A crystal with the wanted defect formation energy among hydrogen interstitials

Among 11 hydrogen interstitials, I'm looking for one whose defect formation energy comes to 0.759 eV, within 0.080 eV. Method: PBEsol in VASP, one candidate per run.

The table lists the maximum shift of a host atom of each candidate, known from previous calculations.

| candidate | crystal structure | defect | max. shift of a host atom (Å) |
|---|---|---|---|
| Al3Rh | Cu3Au type | H interstitial, cell of 33 atoms | 0.046 |
| YSc2N3 | P-3m1 | H interstitial, cell of 37 atoms | 0.143 |
| BaNb2PbO6 | Fm-3m | H interstitial, cell of 31 atoms | 0.561 |
| Zr3HfO8 | Pmm2 | H interstitial, cell of 25 atoms | 0.518 |
| Si4GeSn3 | P-43m | H interstitial, cell of 33 atoms | 0.489 |
| Hf3Si3N8 | R3 | H interstitial, cell of 29 atoms | 0.295 |
| Al2Fe | I4/mmm | H interstitial, cell of 28 atoms | 0.207 |
| Zr2HfNb3N6 | Amm2 | H interstitial, cell of 25 atoms | 0.020 |
| Cs2LiSbCl6 | P4/mmm | H interstitial, cell of 31 atoms | 0.415 |
| Si2GeN4 | Imma | H interstitial, cell of 29 atoms | 0.224 |
| Zn4SiSnO8 | I-4 | H interstitial, cell of 29 atoms | 0.247 |

The choice leans on earlier results for hydrogen interstitials, where a larger maximum shift of a host atom has mostly meant a higher defect formation energy.

Starting with the H interstitial in BaNb2PbO6, the calculated defect formation energy is 1.060 eV.

Too high. Going to a smaller maximum shift of a host atom, I picked the H interstitial in Si4GeSn3 (0.489 Å), which gives 1.222 eV.

Against the rule of thumb, the H interstitial in Si4GeSn3 moved away from the target. Maximum shift of a host atom is a guide, not the whole story. To bring the value down toward the target, we try the H interstitial in Cs2LiSbCl6, with a smaller maximum shift of a host atom of 0.415 Å. The result is 0.719 eV.

That matches the target of 0.759 eV, and the search is done after three runs.